The question is which biaxial strain in the (001) plane gives Mg2In2CdSiO8 (Cm) a band gap of 1.44 eV, within 0.01 eV. It was answered by calculations with PW91 in GPAW 26.7.0. Structures were relaxed with r2SCAN first, and the properties were then calculated on those fixed structures with a different method. Bear in mind that we can only look at -1.6, -0.8, 0, +0.8 and +1.6 %, since those are the settings for which runs can be done here.

At 0 %, the starting point, the result is 1.46 eV. The result lies above the target. To learn which way to move, a second run was made at +1.6 %, and it gives 1.41 eV. From the last two runs, a linear estimate places the target at about +0.64 %. At +0.8 %, the closest available setting, the result is 1.44 eV. This is within the tolerance of the target, so the search stops here after three runs.